Target net spin moment per atom: a search over crystals of space group I4mm

We search 9 crystals of space group I4mm for a net spin moment per atom of 0.75 μB, within 0.05 μB. Each candidate is calculated in turn with PBE in SIESTA. The table below lists the density of states near the Fermi level of each candidate from earlier calculations.

| candidate | DOS within 0.2 eV of the Fermi level (states/eV per atom) |
|---|---|
| K2OsBrCl5 | 0.6 |
| SrMgVO4 | 0.3 |
| Co3Ni2Cu2 | 1.0 |
| Co3Ni2Pd2 | 1.3 |
| FeCoNi | 1.1 |
| MnFeNi | 1.3 |
| SrCaIrO4 | 0.5 |
| SrVCdO4 | 0.3 |
| CoCuPt | 0.9 |

Earlier results for crystals of space group I4mm show that those with a higher density of states near the Fermi level mostly have a larger net spin moment per atom. This guides the choice.

K2OsBrCl5 is calculated first. The net spin moment per atom is 0.22 μB.

The value is below the target, so we pick a higher density of states near the Fermi level. Co3Ni2Cu2 has 1.0 states/eV per atom and gives 0.87 μB.

The linear estimate for the density of states near the Fermi level is about 0.9 states/eV per atom. CoCuPt comes closest among the remaining candidates, at 0.9 states/eV per atom. Result: 0.72 μB.

This is the crystal sought. The search ends after three runs.